Finding the strain along [001] under uniaxial stress that gives LiTiWO5 (Amm2) a chosen volume per atom

The aim is a volume per atom of 12.138 Å³ for LiTiWO5 (Amm2), within 0.007 Å³, and the setting to vary is the strain along [001] under uniaxial stress. Each run is a CHGNet 0.3.0 calculation in the chgnet package. I can only run the calculation at -1.5, -0.75, 0, +0.75 and +1.5 %, so I will restrict the search to these settings.

My first calculation is at 0 %. It gives 12.110 Å³.
The current result is too low. I use the fact that stretching a crystal usually gives it more volume, so +0.75 % is the natural next step. It gives 12.139 Å³.
The result lies within the tolerance of the target, so I am done after two runs.